At what isotropic strain does BN (zinc blende) reach a volume per atom of 6.11 Å³, to within 0.04 Å³? Calculations with LDA in the unnamed plane-wave code can settle this. The choice is limited to -2, -1.5, -1, 0, +0.5, +1, +1.5, +2, +2.5 and +3 %, so any answer has to be one of those.

I started at −1.5 %, which gives 5.48 Å³. At this point the result is too low. The physics helps here: a stretched lattice has more volume per atom. So +1.5 % is the sensible next step, and it returns 6.00 Å³. From the last two results, a straight line hits the target at roughly +2.13 %. The nearest setting, +2 %, gives 6.09 Å³. That meets the target within the tolerance, and the search ends here.